Which of the crystals that contain nitrogen has the wanted longitudinal speed of sound

There are 12 crystals that contain nitrogen to choose from. The aim is a longitudinal speed of sound of 8.228 km/s, within 0.100 km/s. Candidates are calculated one after the other with PET-OMAD-S in UPET 0.3.1. We already know the mean atomic mass of all candidates. It is listed below.

| candidate | mean atomic mass (u) |
|---|---|
| TaMo3N4 (P2/m) | 65.60 |
| Al3P2N (Cmc2_1) | 26.15 |
| MgCu2N2 (P-3m1) | 35.88 |
| SrHfC3N6 (R3) | 35.11 |
| AlIn2N3 (P3m1) | 49.77 |
| Sc2AlN3 (P-3m1) | 26.49 |
| Hf5CN4 (R-3m) | 96.05 |
| AlGa2AsPN (C222_1) | 47.72 |
| Hf2Nb2CN3 (P4mm) | 74.60 |
| Al2PN (Pmn2_1) | 24.74 |
| HfTiSi4N8 (Pm) | 32.20 |
| ZrTi2VN2 (Amm2) | 44.32 |

For crystals that contain nitrogen, earlier results indicate that the mean atomic mass and the longitudinal speed of sound tend to move in opposite directions. This informs which candidate to try.

The first candidate is TaMo3N4. Its longitudinal speed of sound comes out as 7.482 km/s. Too low. We move to a lower mean atomic mass and select AlIn2N3, with 49.77 u. There the value is 6.175 km/s. The rule of thumb fails for AlIn2N3. Its result lies further from the target. So the mean atomic mass is only a partial guide, and the search continues. To raise the result, a candidate with a lower mean atomic mass was selected, namely Al2PN (24.74 u). It gave 8.200 km/s. This crystal meets the requirement, and the search ends.